Suppose we need the volume per atom of HfAl2PbO6 (P4/mmm) to be 10.02 Å³, to within 0.01 Å³. At which pressure does that happen? Calculations with PBEsol in Quantum ESPRESSO can tell us. Keep in mind that runs can only be done at the following settings: 0, 2, 4 and 6 GPa.

The first calculation, at 6 GPa, gives 9.84 Å³.

So far the value is too low. Since pressure lowers the volume per atom, the next setting should lie on the side this points to, so we try 4 GPa. It gives 9.93 Å³.

Next, we draw a straight line through the last two points. It meets the target near 2.0 GPa, so we run at 2 GPa, the closest setting, and get 10.02 Å³.

Here the result matches the target of 10.02 Å³ within the tolerance, and the search ends.